**Finding the biaxial strain in the (0001) plane that gives ZnS (wurtzite) the density I want**

The aim is to locate the biaxial strain in the (0001) plane for which the density of ZnS (wurtzite) comes to 4.025 g/cm³ within 0.005 g/cm³, using Stillinger-Weber in LAMMPS. Only -1, 0, +1 and +2 % are available as settings for the runs.

Starting at 0 %, the calculation yields 4.097 g/cm³. Because stretching a crystal usually lowers its density, a result that is too high points toward +2 %. Running that setting gives 4.024 g/cm³. This is close enough to the target of 4.025 g/cm³, and the search ends after two runs. For exactly 4.025 g/cm³, the interpolation between runs points to roughly +1.97 %.